**Finding the biaxial strain in the (0001) plane at which Si11Sn (R3) reaches a set mean nearest-neighbour distance**

Aim of these runs: find the biaxial strain in the (0001) plane at which the mean nearest-neighbour distance of Si11Sn (R3) comes to 2.370 Å within 0.002 Å. Method: LDA, program: the unnamed code. The settings available to me are 0, +1.5, +3 and +4.5 %, and no others.

Run 1, at 0 %, gives 2.351 Å. The last result is too low, and stretching a crystal usually moves its atoms apart. I therefore chose +1.5 % as the next setting. Result: 2.369 Å. The result matches the target of 2.370 Å closely enough, so I end the search.